A sequence of runs with rigid-ion Morse in LAMMPS 22 Jul 2025 is carried out to identify the strain along [100] under uniaxial stress at which the density of Si3GeO8 (P2/m) equals 4.632 g/cm³ within 0.004 g/cm³. The settings considered here are restricted to -3.6, -2.4, -1.2 and 0 %.

At −3.6 %, a value of 4.660 g/cm³ is obtained.

It is known that stretching a crystal usually lowers its density. With the current value too high, the calculation was therefore repeated at −1.2 %, which yielded 4.607 g/cm³.

A linear estimate from the last two runs places the target near −2.3 %. The closest setting available is −2.4 %, and it yields 4.634 g/cm³.

This lies within the tolerance, and the search was concluded after three runs.